### Crystals that contain arsenic screened by maximum atomic spin moment

We look for a maximum atomic spin moment of 0.542 μB, within 0.100 μB, among 11 crystals that contain arsenic. The maximum atomic spin moment is calculated with PBE in VASP 6.6.1, one candidate at a time. First, the mean nearest-neighbour distance of every candidate. Earlier calculations give these values:

\begin{tabular}{lrr}
\hline
candidate & structure & mean nearest-neighbour distance (Å) \\
\hline
LiVAsO5 & Pnma & 1.742 \\
TiAl2GaSb2As2 & Pmm2 & 2.589 \\
Mn3Co3As2P & P-6 & 2.325 \\
Cr2SbAs & P-6m2 & 2.615 \\
Na2Mn2BiAs & P4mm & 2.818 \\
EuCd2As2 & P-3m1 & 2.829 \\
Ba2Ti2Co2As4O & I4/mmm & 2.510 \\
Fe6AsP2 & P-6 & 2.296 \\
TiGaInAs3 & P3m1 & 2.541 \\
SrMnBiAs & I4/mmm & 2.917 \\
Ru2PbAs2H2O10 & C2/m & 1.650 \\
\hline
\end{tabular}

To choose, we use what earlier results show for crystals that contain arsenic. Those with a larger mean nearest-neighbour distance mostly have a larger maximum atomic spin moment as well. We start with TiGaInAs3. The result is 0.753 μB. The result is too high. We move to a smaller mean nearest-neighbour distance and take Ba2Ti2Co2As4O (2.510 Å). It gives 0.543 μB. This is the crystal we were looking for.